**Screening crystals that contain germanium by longitudinal speed of sound**

Which of the 13 crystals that contain germanium has a longitudinal speed of sound of 6.406 km/s, give or take 0.080 km/s? I checked one candidate at a time with Tersoff calculations in LAMMPS 22 Jul 2025.

The table below collects the mean nearest-neighbour distance of the candidates from earlier calculations.

| candidate | mean nearest-neighbour distance (Å) |
|---|---|
| Si3Ge5 (Amm2) | 2.3974 |
| SiGe (P-6m2) | 2.3758 |
| Si7Ge3 (Cm) | 2.3670 |
| Si5Ge3 (P-43m) | 2.3750 |
| Si3Ge7 (R3m) | 2.4051 |
| Si9Ge (Cm) | 2.3557 |
| Si11Ge (Pmm2) | 2.3551 |
| Si7Ge3 (R3m) | 2.3693 |
| SiGe (P-3m1) | 2.3818 |
| Si11Ge (C2) | 2.3556 |
| Si3Ge (P-4m2) | 2.3670 |
| Si9Ge (Imm2) | 2.3557 |
| Si3Ge5 (P-43m) | 2.4076 |

Among crystals that contain germanium, a larger mean nearest-neighbour distance has mostly gone with a lower longitudinal speed of sound in earlier results. That steered which candidate I picked next.

The first candidate was Si7Ge3 (R3m), and its longitudinal speed of sound came out as 7.001 km/s.

With the result too high, SiGe (P-6m2) came next because of its larger mean nearest-neighbour distance (2.3758 Å). It gave 6.384 km/s.

That matches the target of 6.406 km/s, so the search among the crystals ended here after two runs.